# Which of the crystals of space group Cmmm has the wanted mean nearest-neighbour distance?

Here the question is which of 8 crystals of space group Cmmm reaches a mean nearest-neighbour distance of 2.10 Å, give or take 0.01 Å. The mean nearest-neighbour distance is computed for one candidate at a time, with SevenNet-l3i5+D3(BJ) in SevenNet.

The mean atomic mass of each candidate is already known and is listed below.

```
candidate  mean atomic mass (u)
Si3GeO8                   23.74
ZrGeO4                    37.98
HfI2F2                    94.06
GeSnO4                    42.56
TiGeO4                    30.75
HfGeO4                    52.52
Ti3SiO8                   24.97
ZrTiO4                    33.85
```

For crystals of space group Cmmm, earlier results suggest that the mean nearest-neighbour distance is mostly larger where the mean atomic mass is higher. We use this as a guide.

We start with TiGeO4, which gives 1.92 Å.

Since the result is below the target, the next candidate should have a higher mean atomic mass. We choose HfGeO4 (52.52 u), which gives 1.94 Å.

The result is too low. Going to a higher mean atomic mass leads us to HfI2F2 (mean atomic mass 94.06 u), with a result of 2.33 Å.

After three runs, we stop the search without having found the crystal we were looking for. The rule we followed, together with the values obtained so far, places the wanted mean atomic mass between 52.52 u and 94.06 u. No candidate left on the list lies in that interval. The nearest value we obtained was 1.94 Å, for HfGeO4.